## Selecting a crystal by formation energy from crystals of three elements

The question here is which of 9 crystals of three elements has a formation energy of −0.402 eV/atom, within 0.090 eV/atom. I calculated the formation energy for one candidate at a time with LDA in GPAW. Earlier calculations give the mean nearest-neighbour distance for every candidate, as shown below.

\begin{tabular}{lrr}
\hline
candidate & structure & mean nearest-neighbour distance (Å) \\
\hline
MoSiGe & I4mm & 2.600 \\
LiGaO2 & P4/mmm & 1.924 \\
Si6SnPb & P-42m & 2.426 \\
Nb8C3N3 & C222 & 2.133 \\
GeSn6C5 & P3m1 & 2.197 \\
Al2NiCu & P-6m2 & 2.451 \\
GaInTe2 & P6\_3mc & 2.647 \\
Al3CoAu & P3m1 & 2.444 \\
ZrSiO4 & Cmmm & 1.841 \\
\hline
\end{tabular}

The choice was guided by earlier results for crystals of three elements, in which a larger mean nearest-neighbour distance mostly came with a higher formation energy.

1. A first calculation for Al3CoAu gave −0.538 eV/atom.
2. As the result was below the target, the next candidate needed a larger mean nearest-neighbour distance. MoSiGe, with 2.600 Å, gave −0.391 eV/atom.

That places the crystal within the tolerance, and the search among the candidates ended there.